For SiGe2Sn (R3m), the biaxial strain in the (0001) plane that gives a mean nearest-neighbour distance of 2.489 Å, within 0.001 Å, is sought with GFN1-xTB calculations in tblite 0.8.0. Only the settings -3, -2, -1 and 0 % are available for runs.

Starting at 0 % gives 2.507 Å. So far the result is too high, and stretching a crystal usually moves its atoms apart. The search therefore moves to −1 %: 2.501 Å.

On a straight line through the last two points, the target lies at about −3.0 %. A run at the nearest setting, −3 %, gives 2.489 Å. That is close enough to 2.489 Å, within tolerance, so no further run is made.